We want to find the biaxial strain in its plane at which InSbTe3 (single layer) has a band gap of 0.337 eV, give or take 0.009 eV. To get there, we run PBEsol in Quantum ESPRESSO. Keep in mind that the choices are 0, +0.8, +1.6 and +3.2 %. We can't do a run at any other setting.

Our first run is at 0 %, and it comes out at 0.255 eV. Here the first run already used the outermost setting and landed too low. With only one side left to try, we take +0.8 %, and the result is 0.297 eV. If you draw a straight line through the last two points, it reaches the target near +1.56 %. So we go to +1.6 %, the closest available, and get 0.342 eV. This result meets the target within the tolerance, and with three runs made, we're finished.